# Matching a wanted formation energy within a set of crystals of space group P2/m that contain tellurium

We want to find, among 12 crystals of space group P2/m that contain tellurium, a crystal whose formation energy is -0.18 eV/atom, allowing 0.03 eV/atom. The formation energy is calculated for one candidate after another with r2SCAN+D3(BJ) in VASP 6.6.1. Earlier calculations give the volume per atom of each candidate, as listed below.

\begin{tabular}{lr}
\hline
candidate & volume per atom (Å³) \\
\hline
Sb4Te5Se & 31.85 \\
HfPtTe4 & 28.90 \\
NbPtTe4 & 27.04 \\
BiSbTeSe2 & 29.82 \\
BiSbTe3 & 33.92 \\
HfTaTe4 & 28.58 \\
TaPtTe4 & 27.48 \\
VPtTe4 & 25.79 \\
Ga4TeSe3 & 26.04 \\
ZrSnTe4 & 32.33 \\
Hf2TeSeS2 & 25.62 \\
Zr3TaTe8 & 29.62 \\
\hline
\end{tabular}

For crystals of space group P2/m that contain tellurium, earlier results suggest that where the volume per atom is larger, the formation energy is mostly higher as well. That points us toward the next candidate.

We start with ZrSnTe4, which gives -0.56 eV/atom.

Too low. The next candidate, BiSbTe3, has a larger volume per atom of 33.92 Å³ and gives -0.20 eV/atom.

So this is the crystal in question, and no further candidates need to be checked.